Target minimum direct gap of Sr2TiSnO6 (P4/mmm) and the corresponding pressure

The task is to find the pressure at which the minimum direct gap of Sr2TiSnO6 (P4/mmm) reaches 3.594 eV, to within 0.009 eV. Calculations with r2SCAN in VASP 6.6.1 are used to answer it. Runs are limited to 0, 2, 4 and 8 GPa, and no intermediate settings are available.

At 2 GPa the result is 3.470 eV. The result falls short of the target, but one run cannot show the trend. A second run at 4 GPa gives 3.515 eV.

On a linear estimate the target lies at roughly 7.5 GPa, so the next run was at 8 GPa. It gives 3.600 eV. This meets the target of 3.594 eV within tolerance. The search is complete after three runs.